**The volume per atom of crystals of space group P3m1 and the search for a specified value**

Which of 14 crystals of space group P3m1 has a volume per atom of 33.849 Å³, to within 0.300 Å³? To answer this, candidates are calculated one after another with Stillinger-Weber in LAMMPS. As a basis for the selection, the table lists the previously known mean atomic mass of each candidate.

```
candidate	mean atomic mass (u)
Hg6Te2Se3S	144
ZnHgSe2	106
Zn3TeS2	65
Cd5HgSe4S2	95
Zn6Te5Se	92
Cd6SeS5	76
Cd2HgTe3	135
Cd7HgSe8	101
Zn2HgTeSe2	103
Zn6TeSe3S2	68
Cd8Te5S3	102
Zn5CdTe5S	92
Cd2Hg2TeSe3	124
Cd2HgSe3	110
```

Earlier results for crystals of space group P3m1 show that those with a higher mean atomic mass mostly have a larger volume per atom. This guides the choice of candidates.

The search begins with Cd8Te5S3, which gives 30.321 Å³.

As the result falls short of the target, the next candidate should have a higher mean atomic mass. Cd2HgTe3, at 135 u, is chosen and yields 33.887 Å³.

Accordingly, this is the crystal sought, and the search is concluded.